# Crystals of space group R3: selection by band gap

The aim is to find, among 12 crystals of space group R3, one with a band gap of 5.04 eV within 0.20 eV. Candidates are calculated one at a time with r2SCAN in the unnamed plane-wave code.

The volume per atom of every candidate is known from previous calculations and is tabulated as follows.

```
candidate   volume per atom (Å³)
LiAgBi2O6                   13.7
Cd2GeSnO6                   11.3
AlGaIn2Se6                  23.4
MgZnSi2O6                    8.9
HfTiAlCuO6                  10.3
HfTiInCuO6                  11.7
ScGaIn2O6                   11.6
LuAl2GaO6                    9.9
YScAlInO6                   11.4
Y2Sc3GaN6                   14.3
NaHf2BiO6                   13.4
HfTiGaCuO6                  10.7
```

For crystals of space group R3, previous results indicate that the band gap is mostly smaller where the volume per atom is larger. Candidates are chosen accordingly.

The calculation for MgZnSi2O6, the first candidate, gives a band gap of 5.46 eV. This is too high, so a crystal with a larger volume per atom is taken next: LuAl2GaO6, whose volume per atom is 9.9 Å³. It gives 5.04 eV. This lies within the tolerance of the target, and the crystal is the one looked for. The search ends after two runs.